**Selecting a crystal by band gap from crystals that contain gallium**

To find which of 12 crystals that contain gallium has a band gap of 3.891 eV within 0.100 eV, I calculated the candidates one by one using the unnamed code at the r2SCAN+D3(BJ)-ATM level. I list below the formation energy of the candidates, as known from earlier calculations.

```
candidate      structure  formation energy (eV/atom)
Sr2NbGaO6          Fm-3m                       -3.02
Al2GaIn2P5           R3m                       -0.51
Ga2PN               P3m1                       -0.03
AlGa5In2As8        I-4m2                       -0.43
GaInTe2            P-6m2                       -0.42
GaAuSe2            I-42d                       -0.37
Zn3Ga3SbAs2S3         Cm                       -0.63
Li3AlGa2S6            C2                       -1.12
NaMgGaO3            C2/c                       -2.12
Ga2O3                R3m                       -2.03
Al3GaSb2AsP           Pm                       -0.38
GaInS2             P-6m2                       -0.77
```

Earlier results for crystals that contain gallium show that those with a higher formation energy mostly have a smaller band gap, and I used this to guide the choice. A first calculation for Zn3Ga3SbAs2S3 gave 1.105 eV. The value was too low. Sr2NbGaO6 has a lower formation energy (-3.02 eV/atom) and gave 3.828 eV. That places the crystal within the tolerance, and the search among the candidates ended there.